Problem: at which biaxial strain in the (001) plane does the minimum direct gap of KInSe2 (I-42d) reach 1.76 eV, within 0.01 eV? We answer this with r2SCAN+D4 calculations in VASP 6.6.1. These values were computed on structures relaxed beforehand with PBE. Calculations are available only at the following settings: -2, -1, 0, +1 and +2 %.

At 0 %, the first result is 1.83 eV.

The value is too high, but one result does not show the direction. A second run at -1 % gives 1.90 eV.

From a linear estimate based on the last two results, the target lies near +1.0 %. At +1 %, the closest setting, the result is 1.76 eV.

Since this result is within the tolerance of the target, no further run is needed.